## The mean nearest-neighbour distance of FeNi (P4/mmm) as a function of strain along [001] under uniaxial stress

The aim was to find the strain along [001] under uniaxial stress at which the mean nearest-neighbour distance of FeNi (P4/mmm) came to 2.4008 Å, within 0.0010 Å. The runs used LDA in GPAW. Only a fixed set of settings was available for the simulations: 0, +1, +2 and +3 %.

A first calculation at +1 % yielded 2.4175 Å.
The value was above the target, but one run gave no direction, so the next was made at +3 %, giving 2.4006 Å.
That was close enough to 2.4008 Å, and the search ended after two runs.
The runs, interpolated, placed exactly 2.4008 Å near +2.98 %.